Finding the biaxial strain in the (001) plane at which ZrTi3O8 (Immm) reaches the wanted density

Using PET-OMat-S in UPET 0.3.1, we search for the biaxial strain in the (001) plane at which the density of ZrTi3O8 (Immm) equals 4.30 g/cm³ within 0.01 g/cm³. Runs are possible only at -1, 0, +1 and +2 %.

Run 1 at +1 % gives 4.38 g/cm³. The value so far is too high. Since stretching a crystal usually lowers its density, the next run used +2 %, which gave 4.30 g/cm³. This is within tolerance of the target, so the search ends.